### Identifying, among films that contain arsenic, a crystal with a specified ionisation energy

The aim here is to identify, among 13 films that contain arsenic, a crystal whose ionisation energy equals 5.070 eV within 0.020 eV. Candidates are calculated one after another with PBE in VASP 6.6.1. These calculations start from structures that had already been relaxed with PBEsol. Earlier calculations provide the band gap for every candidate, as given in the following table.

```
candidate          crystal structure    film  band gap (eV)
GaIn2Sb2As(100)                 Imm2   8.8 Å           0.78
GaAs(10-10)                 wurtzite  10.4 Å           0.98
InBAsP(11-20)                   P3m1   7.4 Å           0.74
Al5As2P3(100)                   Imm2   7.9 Å           1.31
AlIn4As2P3(11-20)                R3m   8.3 Å           1.29
Al2BAs3(11-20)                  P3m1   9.5 Å           0.55
AlGaInAs3(11-20)                P3m1   8.2 Å           1.09
AlGa2AsP2(010)                    Cm   7.8 Å           1.17
CdGeAsP(11-20)                   R3m   4.1 Å           1.09
AlInAs2(11-20)                   R3m   6.2 Å           0.38
Al5InAs6(010)                     Cm  12.2 Å           0.98
InAs(110)                zinc blende  12.9 Å           0.60
LiAsSe2(010)                      Cc  13.5 Å           0.64
```

In earlier results for films that contain arsenic, the band gap and the ionisation energy mostly rise together, those with a larger band gap having a higher ionisation energy. This serves as a guide to the choice.

The first candidate is AlIn4As2P3(11-20), for which the ionisation energy comes out as 5.187 eV. This result is too high, so a crystal with a smaller band gap is taken next: AlGa2AsP2(010), with a band gap of 1.17 eV. It gives 5.342 eV. For AlGa2AsP2(010), the value departs from the target rather than approaching it. This shows that the band gap is not all that matters, and further candidates are considered. Being too high, this value points to a crystal with a smaller band gap. GaAs(10-10), with 0.98 eV, is calculated next and gives 4.872 eV. Since the value falls short of the target, the next candidate should have a larger band gap. The choice falls on AlGaInAs3(11-20) (1.09 eV), which gives 5.065 eV. The result matches the target of 5.070 eV, so this crystal is the one sought.